**Targeting a prescribed maximum zone-centre phonon frequency without LO shift of Cs2AgBiBr6 (Fm-3m) via the biaxial strain in the (001) plane**

At which biaxial strain in the (001) plane does Cs2AgBiBr6 (Fm-3m) attain a maximum zone-centre phonon frequency without LO shift of 175.2 cm⁻¹ (tolerance 0.5 cm⁻¹)? This is addressed with PBEsol calculations performed in VASP 6.6.1. Calculations are available only at the following settings: -1.2, 0, +1.2 and +2.4 %.

An initial run at +1.2 % gives 171.5 cm⁻¹.
Too low. To determine the trend, a second run is made at 0 %, yielding 174.9 cm⁻¹.
The target of 175.2 cm⁻¹ is thus reached within tolerance after two runs.